The Fermi velocity of InPtSn (half-Heusler) was calculated with FLEUR MaX-R8.1 at the PBEsol level for several values of the strain along [001] under uniaxial stress, until a value of 10.323 ×10⁵ m/s was reached within 0.020 ×10⁵ m/s. Runs can be performed only at the settings 0, +1.2, +2.4 and +3.6 %, and no intermediate values are accessible.

The first calculation, performed at 0 %, yielded 10.545 ×10⁵ m/s. The first run sat at the edge of the available settings and exceeded the target. The search therefore moved inward to +2.4 %, where the result was 10.312 ×10⁵ m/s. The deviation from the target of 10.323 ×10⁵ m/s is smaller than the tolerance, and the search was stopped at this point.